A target lattice parameter c for Hf4CN (Cmmm): search over the share of Hf replaced by V

The task is set for Hf4CN (Cmmm). At which share of Hf replaced by V does its lattice parameter c come to 3.285 Å, within 0.004 Å? Calculations with PBE in Quantum ESPRESSO are used to answer this. Runs are possible only at 0, 6.25, 12.5 and 25 %.

At 0 %, a first value of 3.308 Å is obtained. Too high a value was returned by the first run. That run had been made at an extreme setting. For this reason the remaining candidates all lie on one side, and 12.5 % is taken next. The result is 3.263 Å. A straight line through the last two results points to about 6.4 %. The closest available setting, 6.25 %, gives 3.287 Å. The result is close enough to 3.285 Å, and the search is complete.